## Ga2SeS2 (P-3m1): reaching a target density by varying the pressure

Search for Ga2SeS2 (P-3m1): at what pressure is the density equal to 4.567 g/cm³, within 0.020 g/cm³? Each run is a PBE+D3(BJ) calculation in VASP. Runs are available only at 0, 1, 2 and 4 GPa.

Run 1 at 0 GPa gives 4.186 g/cm³. So far the value is too low. The search moves to 1 GPa because pressure raises the density. Result: 4.303 g/cm³. The last two runs, joined by a straight line, point to about 3.3 GPa. The closest available setting is 4 GPa, which gives 4.554 g/cm³. This is within the tolerance. The search ends.